At which strain along [100] under uniaxial stress does the transverse strain of Ba2CaHf3O9 (Amm2) reach 0.43 %, within 0.06 %? Calculations with PBE in VASP answer this. The available settings are limited to -2.4, -1.2, +1.2 and +2.4 %.

At +2.4 %, the first result is -0.49 %. It is known that a crystal that is stretched in one direction usually shrinks across it. The value so far being too low, +1.2 % was chosen next and gave -0.25 %. A linear estimate from the last two results puts the target near -2.2 %. The closest setting is -2.4 %, which gives 0.57 %. The results at -2.4 % and +1.2 % bracket the target. At -1.2 %, between them, the value is 0.27 %. No available setting meets the target of 0.43 %. The results for the neighbouring settings -2.4 % and -1.2 % bracket it, but both lie outside the tolerance. -2.4 % comes closest, at 0.57 %. A straight line between the two results crosses the target near -1.8 %.